Question: at which pressure does the lattice parameter a of Li4Cd2GeSnS8 (Pm) reach 6.4925 Å, within 0.0050 Å? Calculations with MACE-MPA-0 in MACE are used to find out. Runs can be done only at 0, 0.5, 1 and 2 GPa.

Beginning with 0 GPa, the value comes out at 6.5213 Å. So far the value is too high. Known from physics: pressure usually shortens the lattice parameters. Next run uses 1 GPa and gives 6.4684 Å. Straight-line estimate: 0.54 GPa. The run at 0.5 GPa, nearest to it, yields 6.4936 Å. This meets the target of 6.4925 Å. Search ends.